Calculations with CHGNet 0.3.0, done in the chgnet package, are used to find the biaxial strain in the (001) plane at which the strain normal to the plane of Ti5NbN6 (C2/m) comes to −3.45 %, within a tolerance of 0.40 %. For reference, the available settings are -3, -1.5, +1.5 and +3 %, and no others.

The search starts at −3 %, with a result of 3.88 %. A value that is too high calls for a change of setting, and a crystal that is stretched in a plane usually gets thinner across it. The next choice is −1.5 %, with a result of 1.88 %. A straight line through the last two runs reaches the target at about +2.5 %. The nearest available setting is +3 %, which gives −3.35 %. With this, the target of −3.45 % is reached within the tolerance, and no further runs are needed.